## Which of the crystals that contain yttrium has the wanted Debye temperature

The task is to find which of 13 crystals that contain yttrium has a Debye temperature of 403.03 K, give or take 9.00 K. Each candidate is calculated in turn with SevenNet-0, using SevenNet.

To guide the choice, the table below gives the mean atomic mass of each candidate, which is known in advance.

| candidate | structure | mean atomic mass (u) |
|---|---|---|
| Y2TaNbO8 | C2 | 48 |
| SmYO2F2 | R3m | 52 |
| YAl3 | Cu3Au type | 42 |
| Y2AlInO6 | R3 | 42 |
| La2LuY3O9 | P3m1 | 58 |
| LuYO3 | P3m1 | 62 |
| YV2InO8 | I-4 | 36 |
| Y3GaN4 | R-3m | 49 |
| Y3Al3In2N8 | Cm | 43 |
| Y3InP2N2 | P4/mmm | 59 |
| YTaO4 | I4_1md | 56 |
| YNbPt2 | Amm2 | 143 |
| YTaPt2 | Amm2 | 165 |

Earlier results for crystals that contain yttrium show that those with a higher mean atomic mass mostly have a lower Debye temperature. This trend guides the choice among the candidates. The first candidate is Y2AlInO6, whose Debye temperature comes out at 477.72 K. This is too high, so the next candidate should have a higher mean atomic mass: LuYO3, with 62 u. It gives 303.72 K. Joining the last two results with a straight line points to a mean atomic mass near 51 u. The closest remaining candidate is SmYO2F2, at 52 u, which yields 416.35 K. A straight line through the last two results puts the target at a mean atomic mass of about 53 u. Of the candidates left, YTaO4 comes nearest (56 u), and it gives 420.41 K. The rule of thumb does not hold for YTaO4, whose result moved away from the target. Other things besides the mean atomic mass matter, so the search continues. To bring the value down toward the target, we take Y3InP2N2, with a higher mean atomic mass of 59 u. Its result is 396.51 K. This result is within the tolerance, and so this crystal is the answer to the search.